For MoTe2 (single layer), the biaxial strain in its plane is varied until the film height reaches 3.55 Å within 0.01 Å. Each run is a PBE calculation in GPAW. No values are stored for settings other than -2.4, -1.2, 0, +1.2 and +2.4 %.

The search opens with a run at -1.2 %, which gives 3.64 Å. At this point the value is too high. To find out which way to go, a run at +1.2 % is added, and it gives 3.58 Å.

The last two runs, joined by a straight line, point to about +2.4 %. The nearest setting available is +2.4 %, and it gives 3.55 Å. That result is close enough to 3.55 Å, and the search stops after three runs.